### Number of layers needed for a given band gap of PbI2 (Cmce)

Which number of layers gives PbI2 (Cmce) a band gap of 2.53 eV, within 0.01 eV? Runs with rev-vdW-DF2 in VASP 6.6.1 are used to find it. Runs are available only at 1, 2, 3 and 4 layers.

The first setting is 2 layers. It gives 2.34 eV.

The result is too low. To learn the direction, a second run is made at 3 layers. It gives 2.28 eV.

The last step went the wrong way. The next run is at 1 layer, on the other side. It gives 2.53 eV.

The target of 2.53 eV is reached within the tolerance. The search ends here after three runs.